# W3MoSe3S5 (Pm): dependence of the density on share of Se replaced by Te

Target: a density of 7.60 g/cm³ (tolerance 0.01 g/cm³) for W3MoSe3S5 (Pm), adjusted through the share of Se replaced by Te. Method: rev-vdW-DF2, VASP. Within this data set, the setting takes the values 0, 33.3, 66.7 and 100 % only.

The first run, at 33.3 %, gives 7.66 g/cm³.

As the value is above the target and its dependence on the setting is not yet known, a further run was made at 0 %, yielding 7.60 g/cm³.

This meets the target within the tolerance, so the search terminates.